### Finding a suitable band gap among crystals of space group R3m

Using WC in FLEUR, we calculate the band gap of 12 crystals of space group R3m one at a time until one reaches 1.40 eV, within 0.09 eV. The structures used here had previously been relaxed with PBE. For every candidate, the mean atomic mass is known in advance and is given in the following table.

```
candidate    mean atomic mass (u)
Ga5As2P3                    59.14
Mn2NiAuSb2                 101.51
ScBN2                       20.95
Ga2CS                       45.88
BaSrTi2O6                   41.67
MnCdSe2                     81.32
ZnHgTeSe                   118.14
Ga2AsP                      61.34
Li4Au2SnPb                  93.45
Al2Ga2SbAs3                 67.49
Mg2AsI                      62.61
ZrHfCN                      73.93
```

Earlier results for crystals of space group R3m show that those with a higher mean atomic mass mostly have a smaller band gap. This trend guides the choice among the candidates. For MnCdSe2, the first candidate, the calculated band gap is 0.00 eV. That falls short of the target, which points to a lower mean atomic mass. The next candidate is BaSrTi2O6 (41.67 u), and it yields 2.30 eV. Drawing a straight line through the two most recent results, the target corresponds to a mean atomic mass of roughly 57.19 u. Of the candidates left, Ga5As2P3 (59.14 u) is nearest, and its result is 0.69 eV. From a linear estimate based on the last two results, the target should lie at a mean atomic mass near 51.44 u. The nearest remaining candidate, Ga2CS at 45.88 u, gives 0.84 eV. After four runs, the search closes without finding the crystal it was looking for. Judging from the results and the guiding rule, that crystal should have a mean atomic mass somewhere between 41.67 u and 45.88 u, yet no remaining candidate lies in this interval. The nearest value obtained was 0.84 eV, for Ga2CS.